### Finding the biaxial strain in the (001) plane that gives MnIr (P4/mmm) its target maximum lasting d-shell moment

At which biaxial strain in the (001) plane does the maximum lasting d-shell moment of MnIr (P4/mmm) hit 2.251 μB, within 0.020 μB? We find out by running PBEsol+DMFT calculations in w2dynamics 1.1.5 on the bands of Quantum ESPRESSO 7.5. We did not relax the structures in this step. That had already been done with PBEsol. The calculations assume a paramagnet at 600 K. For this study, runs are limited to 0, +0.5, +1 and +1.5 %, with nothing in between.

We start at 0 % and get 1.763 μB.

Too low at the very first setting, which was already at the edge of the range. So the search can only continue on one side, and +1 % is the next stop. It returns 2.063 μB.

A linear estimate from the last two points puts the target near +1.63 %, so we run the closest setting, +1.5 %, and get 2.250 μB.

The search ends here, since this is within the tolerance. Total: three runs.